# The Young's modulus of crystals of space group C2/m and the search for a wanted value

Which of 12 crystals of space group C2/m has a Young's modulus of 190 GPa, within 3 GPa? Calculations with MEAM in LAMMPS answer this, one candidate at a time.

The table below gives the mean nearest-neighbour distance of every candidate, taken from earlier calculations.

| candidate | mean nearest-neighbour distance (Å) |
|---|---|
| CoNi5 | 2.493 |
| CoNi2 | 2.490 |
| Ni2Cu5 | 2.523 |
| Ni5Pd | 2.501 |
| Ni2Cu3 | 2.518 |
| MgAl4 | 2.871 |
| Fe4Ni | 2.463 |
| Ni6Pt | 2.490 |
| MnFeNi2 | 2.527 |
| Ni4Pt3 | 2.550 |
| Ni5Pt | 2.504 |
| Ni3Cu4 | 2.513 |

Earlier results for crystals of space group C2/m show that those with a larger mean nearest-neighbour distance mostly have a lower Young's modulus. This guides the choice among the candidates.

1. The first candidate is CoNi5, whose Young's modulus comes out as 241 GPa.
2. The value is above the target, and the next candidate is therefore Ni4Pt3, whose mean nearest-neighbour distance of 2.550 Å is larger. Its result is 188 GPa.

The value lies within the tolerance, so this is the crystal the search was meant to find.